Adjusting strain along [100] under uniaxial stress to reach a target volume per atom in Al3As2P (Imm2)

The aim is to find the strain along [100] under uniaxial stress that brings the volume per atom of Al3As2P (Imm2) to 22.499 Å³, within a tolerance of 0.020 Å³. The calculations are carried out with PBE in Quantum ESPRESSO. Only the settings -1, 0, +1 and +2 % were available for the calculations.

A first calculation was made at +2 %. It gave 22.837 Å³. It is known that stretching a crystal usually gives it more volume. As the present value is too high, the search moved to 0 %, which gave 22.612 Å³. A straight line through the last two runs reaches the target at about -1.0 %. The nearest available setting, -1 %, gave 22.494 Å³. The target is thus met within the tolerance, and the search concludes.